## Point defects in crystals that contain niobium: screening by change in volume per atom

Target change in volume per atom: -1.52 %, within 0.10 %. Candidates: 13 point defects in crystals that contain niobium. Calculated one by one, PBE+D3(BJ), the unnamed code.

Known from earlier runs: the distance to the site's neighbours of each candidate. See the table.

| candidate | crystal structure | defect | mean distance to neighbours (Å) |
|---|---|---|---|
| NbMo3Se8 | P-6m2 | Sc-doped, cell of 48 atoms | 2.62 |
| NbWTe2Se2 | P-6m2 | P-doped, cell of 24 atoms | 2.44 |
| NbMoSe4 | Pmma | As-doped, cell of 24 atoms | 2.59 |
| NbSbS4 | P-6m2 | 14.3% W | 2.44 |
| NbSnTe4 | P2/m | Bi-doped, cell of 24 atoms | 3.07 |
| NbSeS | Pm | 12.5% Bi | 2.81 |
| NbW2Se2S4 | Cm | 25% Al | 2.50 |
| NbWMo2S8 | P-6m2 | Sc-doped, cell of 48 atoms | 2.48 |
| Ta3NbSeS7 | P3m1 | I-doped, cell of 48 atoms | 2.82 |
| Nb2WMoS8 | Pmm2 | Ga-doped, cell of 48 atoms | 2.49 |
| TaNbTe2S2 | P-6m2 | 12.5% Br | 2.65 |
| NbSnSeS3 | P3m1 | W-doped, cell of 24 atoms | 2.49 |
| HfNbSnS6 | P3m1 | P-doped, cell of 36 atoms | 2.48 |

We pick using a trend seen before in point defects in crystals that contain niobium. Those with a larger distance to the site's neighbours mostly have a larger change in volume per atom. The trend is not assumed beyond point defects in crystals that contain niobium.

First candidate: Sc-doped NbMo3Se8. Change in volume per atom: 0.87 %. Too high. Next comes P-doped NbWTe2Se2, whose distance to the site's neighbours is smaller at 2.44 Å. Its result is -1.53 %. That matches the target of -1.52 %. This is the crystal we looked for.